In this protocol the shear modulus of 12 crystals of space group C222 is calculated one crystal after the other with MACE-MPA-0+D3(BJ) in MACE until one of them reaches 31.04 GPa within 0.50 GPa.

The starting point is the mean nearest-neighbour distance of the candidates, taken from earlier calculations and given in the following table.

| candidate | mean nearest-neighbour distance (Å) |
|---|---|
| AlGaInP3 | 2.40 |
| Zr3GeO8 | 2.00 |
| Zn3SeS2 | 2.40 |
| Al2Ga3InAs6 | 2.47 |
| AlGa5Sb6 | 2.65 |
| W2MoSi6 | 2.53 |
| Al6Sb4AsP | 2.52 |
| Zr2HfTiO8 | 2.03 |
| Al2InAs3 | 2.49 |
| Zr2HfSnO8 | 2.08 |
| AlGa5As6 | 2.45 |
| AlGa3In2As6 | 2.50 |

In earlier results for crystals of space group C222, those with a larger mean nearest-neighbour distance have mostly shown a lower shear modulus, and the selection of candidates relies on this.

For AlGa5As6, with which the search opens, the result is 36.45 GPa.

This is too high, so the next candidate should have a larger mean nearest-neighbour distance. We choose Al2Ga3InAs6, whose mean nearest-neighbour distance is 2.47 Å, and obtain 30.92 GPa.

The calculation for Al2Ga3InAs6 gives 30.92 GPa, which is within the tolerance, so the search is complete after two runs.